The aim here is to find the biaxial strain in the (0001) plane at which the volume per atom of BaSi2 (CdI2 type) reaches 24.379 Å³, within 0.070 Å³. Calculations with PBE in GPAW provide the answer. Runs are available at -4.5, -3, -1.5 and 0 % and at no other settings.

To begin with, a run at -3 % gives 24.811 Å³.
So far the result is too high. Physics offers a guide here: stretching a crystal usually gives it more volume. Following that hint, the next run uses -4.5 % and yields 24.358 Å³.
This result is close enough to the target of 24.379 Å³, and the search stops.
Between the runs, the value would hit exactly 24.379 Å³ at about -4.43 %.